The volume per atom of Ag (fcc) depends on the pressure. Using PBE in VASP 6.6.1, we search for the setting that brings it to 16.6 Å³, within 0.1 Å³. Only the settings 0, 2.5, 5 and 7.5 GPa can be used in the calculations.

The first run, at 0 GPa, gives 17.8 Å³.

The value obtained so far is too high. Since pressure lowers the volume per atom, the next run uses 2.5 GPa, which gives 17.4 Å³.

The last two runs suggest, by a linear estimate, a setting of about 7.5 GPa. The closest one available is 7.5 GPa, and it yields 16.6 Å³.

This agrees with the target of 16.6 Å³ within the tolerance, which concludes the search after three runs.